Which strain along [100] under uniaxial stress gives ZrWMo2S8 (Pmm2) the wanted uniaxial stress

At which strain along [100] under uniaxial stress does ZrWMo2S8 (Pmm2) have a uniaxial stress of 3.6 GPa, within 0.4 GPa? The calculations below, done with PBE+D3(BJ) in VASP 6.6.1, answer this. Settings other than -2, -1, +1 and +2 % cannot be run.

Run one, at +1 %: 1.8 GPa.

The value so far is too low. Since more stretching needs more tensile stress, the next run was +2 %, which gave 3.4 GPa.

This meets the target of 3.6 GPa within the tolerance, and the search stops after two runs.